The aim is a mean nearest-neighbour distance of 2.646 Å for Mn2WSn (Heusler), within 0.002 Å, and the biaxial strain in the (001) plane needed for it is determined by calculation (PET-MAD-S 1.6, UPET). The runs are limited to 0, +1.2, +2.4 and +3.6 %, and no other settings can be calculated.

A first run was made at 0 %, giving 2.620 Å. It is known that stretching a crystal usually moves its atoms apart. As the current value is too low, +2.4 % is chosen for the next run, and a value of 2.645 Å is obtained. The value is accepted, since it falls within the tolerance of the target. The search ends after two runs.